From a set of 8 crystals that contain scandium, a crystal with an effective electron mass of 0.75 mₑ, allowing a deviation of 0.01 mₑ, is to be found. Each candidate is calculated individually in SIESTA 5.4.2 at the vdW-DF2 level. Relaxed structures from PBEsol served as input for the calculations reported here. Values of band gap from earlier calculations are given for each candidate in the following table.

```
candidate           band gap (eV)
ScAlIn2O6 (R3)                3.0
ScAl2N3 (P3m1)                3.0
Sc4AlInN6 (Cm)                1.1
LuScO3 (R-3c)                 3.1
ScInN2 (P3m1)                 1.2
Sc2GaInSi4O14 (C2)            3.8
ScGaN2 (P3m1)                 1.0
ScAlN2 (P3m1)                 0.7
```

The choice of candidates is guided by earlier results for crystals that contain scandium, in which a larger band gap mostly goes with a larger effective electron mass.

For ScGaN2, the first candidate, the calculated effective electron mass is 0.44 mₑ. The last result falls short of the target. A candidate with a larger band gap is therefore calculated: LuScO3 (3.1 eV), which yields 0.76 mₑ. The target is thereby met within the tolerance, and this crystal is taken as the one looked for.